The question was at which biaxial strain in its plane the minimum optical phonon frequency of NbSeS (single layer) would reach 137 cm⁻¹, within 1 cm⁻¹, and we answered it with PBE calculations in CP2K. Only the settings 0, +1, +2 and +3 % are admissible for the calculations.

Our first try was at +2 %, which came out at 143 cm⁻¹. The value was above the target, but a single point did not show the direction, so we tried 0 % next and got 152 cm⁻¹.

From the last two runs, a linear estimate gave about +3.3 %. We could not run exactly there, so we took +3 % and got 137 cm⁻¹. So we had hit the target within the tolerance and stopped.

To keep track, we put all of those runs into one table, in the order we ran them.

| strain (%) | min. optical phonon at Γ (cm⁻¹) |
|---|---|
| 2 | 143 |
| 0 | 152 |
| 3 | 137 |